The aim was to identify the pressure at which TiCrP (P-62m) has a density of 5.865 g/cm³, within 0.030 g/cm³. To this end, PET-MAD-S 1.6 calculations were carried out with UPET. No runs are possible at settings other than 0, 5, 10, 15 and 20 GPa.

A value of 5.996 g/cm³ resulted from the initial run at 10 GPa. The value obtained so far was too high. Since pressure raises the density, the search moved to 0 GPa, which gave 5.695 g/cm³. From a straight line through the two most recent points, the target is expected at about 5.6 GPa. The run at 5 GPa, the nearest available setting, yielded 5.850 g/cm³. This result agrees with the target within the tolerance, so that no further runs were required.